At which share of Mn replaced by Ti does the lattice parameter a of MnB2 (P6/mmm) reach 2.966 Å, give or take 0.003 Å? Calculations with MACE-MPA-0 in MACE 0.3.16 can answer that. Only 0, 33.3, 66.7 and 100 % are available as settings for the runs.

We start at 100 % and get 3.033 Å. The opening run sat at one end of the range of settings, and its value was too high. With only one direction left to explore, we move to 66.7 %, which produces 2.991 Å.

On a straight line through the last two points, the target sits at about 47 %. The closest setting available is 33.3 %, with a result of 2.968 Å. This is close enough to the target of 2.966 Å, and the search stops.